Calculations with PET-MAD-S 1.6 in UPET determine the biaxial strain in the (0001) plane at which the in-plane stress of B2PN (R3m) comes to 8.845 GPa, within 1.000 GPa. Settings other than -2, -1, +1 and +2 % are not available.

The search begins at -1 %, giving -5.107 GPa. The current value is too low. It is known that more stretching needs more tensile stress, so the search moves to +2 % and obtains 9.020 GPa. The target of 8.845 GPa is met at +2 % with 9.020 GPa, after two runs.